Dependence of the band gap of ZnInSiN3 (Cc) on the biaxial strain in the (001) plane

Calculations with PBE, performed in GPAW with local orbitals, are used to find the biaxial strain in the (001) plane at which ZnInSiN3 (Cc) has a band gap of 1.473 eV, allowing a deviation of 0.009 eV. Structural relaxation was done separately, with r2SCAN, before the properties were calculated. Calculations are available only at the settings -1.2, 0, +1.2 and +2.4 %.

The search begins at 0 %, where the result is 1.621 eV. A second point is needed, as the value is too high but one run cannot show which way to go. At +1.2 %, the result is 1.576 eV. The value moved toward the target without reaching it. Continuing in the same direction, a run at +2.4 % gives 1.474 eV. The result falls within the tolerance, which ends the search after three runs.